We search 8 crystals that contain boron for one with a formation energy of −2.0417 eV/atom within 0.0800 eV/atom, calculating the formation energy with SevenNet-0 in SevenNet for one candidate at a time. Earlier calculations provide the mean nearest-neighbour distance for every candidate, as the following table shows.

| candidate | mean nearest-neighbour distance (Å) |
|---|---|
| PbB2C2 (I4/mcm) | 1.8193 |
| GaIn2BAs4 (Pm) | 2.3356 |
| SnPbB2O6 (R-3) | 1.5769 |
| Co3NiB2 (Fmm2) | 2.1194 |
| CeB2C2 (P4/mbm) | 1.7720 |
| Al2BBiO6 (C2) | 1.6431 |
| Sc3InBN5 (R3m) | 2.1496 |
| MgZnB4C4 (P2/m) | 1.7275 |

Earlier results for crystals that contain boron show that those with a larger mean nearest-neighbour distance mostly have a higher formation energy, and this trend guides the choice among the candidates.

We start with Sc3InBN5, whose formation energy comes out at −0.7683 eV/atom. The value exceeds the target, and we choose CeB2C2, whose mean nearest-neighbour distance is smaller at 1.7720 Å. It gives −0.5053 eV/atom. The result for CeB2C2 moves away from the target, against the rule of thumb, so mean nearest-neighbour distance alone does not determine the outcome. We continue the search. Since the result is too high, the next candidate has a smaller mean nearest-neighbour distance. For SnPbB2O6 (1.5769 Å), we obtain −2.0273 eV/atom. This crystal meets the requirement, and no further candidates need checking.